Using MACE-MPA-0 in MACE, we calculate the defect formation energy of 12 chromium vacancies one by one until we find a value within 0.090 eV of 2.757 eV.

From earlier calculations, the maximum shift of a host atom of each candidate is already known:

| candidate | crystal structure | defect | max. shift of a host atom (Å) |
|---|---|---|---|
| Cr2FeS4 | spinel | Cr vacancy, cell of 27 atoms | 0.112 |
| HfCr2 | P6_3/mmc | Cr vacancy (site 1 of 2), cell of 35 atoms | 0.121 |
| CrFeCoSi | F-43m | Cr vacancy, cell of 31 atoms | 0.287 |
| Cr3Fe3Ge2 | P-6m2 | Cr vacancy, cell of 23 atoms | 0.095 |
| HfTiCrN3 | Imm2 | Cr vacancy, cell of 29 atoms | 0.141 |
| NbCr2 | cubic Laves | Cr vacancy, cell of 23 atoms | 0.036 |
| Cr3Si | Pm-3n | Cr vacancy, cell of 31 atoms | 0.053 |
| CrMoN2 | P6_3/mmc | Cr vacancy, cell of 31 atoms | 0.112 |
| CrAl | P4/nmm | Cr vacancy, cell of 31 atoms | 0.091 |
| Cr3Ge | Pm-3n | Cr vacancy, cell of 31 atoms | 0.076 |
| Cr2CdSe4 | spinel | Cr vacancy, cell of 27 atoms | 0.113 |
| Nb2Cr2CN | P2_1/m | Cr vacancy (next to 1 C), cell of 23 atoms | 0.044 |

For chromium vacancies, previous results indicate that the defect formation energy mostly falls as the maximum shift of a host atom rises: a larger maximum shift of a host atom tends to mean a lower defect formation energy. The choice of candidate follows this trend. Run 1: the Cr vacancy in CrMoN2, giving 0.476 eV. That is below the target, so the next candidate should have a smaller maximum shift of a host atom: the Cr vacancy in NbCr2, whose maximum shift of a host atom is 0.036 Å. It gives 2.724 eV. That meets the requirement, and this crystal is the one the search was after. The search took two runs.